The aim is to find the thickness of a film with (100) faces at which Al4GaAs5 (I-4) has a minimum direct gap of 0.78 eV, within 0.02 eV. The minimum direct gap is calculated with r2SCAN in VASP. Before these calculations, all structures had been relaxed with PBEsol. Only the settings 4.5, 9, 13.5 and 18 Å are accessible to the calculations.

A first calculation at 18 Å gives 0.87 eV.

Because the starting setting lies at the edge of the range and its result is too high, the remaining settings all lie on one side. Of these, 13.5 Å is run next and yields 0.78 eV. With this result inside the tolerance of the target, the search is complete.